Tuning the mean nearest-neighbour distance of RbI (rock salt) by pressure

Aim: to find the pressure at which the mean nearest-neighbour distance of RbI (rock salt) reaches 3.40 Å, within 0.01 Å. Method: PBEsol calculations in CP2K. No setting other than 0, 1.5, 3 and 4.5 GPa can be used in the runs.

Run 1, at 0 GPa, gives 3.67 Å. The current result is too high. It is known that pressure usually brings the atoms closer together, so the search moves to 3 GPa, where the value is 3.46 Å. The last two runs, joined by a straight line, place the target at about 3.9 GPa. At 4.5 GPa, the nearest setting available, the result is 3.40 Å. This meets the target of 3.40 Å within the tolerance, and the search stops here.